### Finding the biaxial strain in the (0001) plane that gives YScGaN3 (P3m1) a chosen volume per atom

For YScGaN3 (P3m1), we look for the biaxial strain in the (0001) plane that gives a volume per atom of 11.439 Å³ within 0.030 Å³. The volume per atom is calculated with SevenNet-l3i5, using SevenNet 0.13.0. For this question, the set of allowed settings is fixed: -3.6, -2.4, -1.2 and 0 %.

We start at 0 %. The result is 12.063 Å³. At this point the result is too high. It is known that stretching a crystal usually gives it more volume. Applying this, the next setting is -1.2 %, and the run gives 11.864 Å³. The linear estimate from the last two runs is about -3.8 %. At -3.6 %, the nearest available setting, the result is 11.451 Å³. This result is within the tolerance, and the search ends after three runs.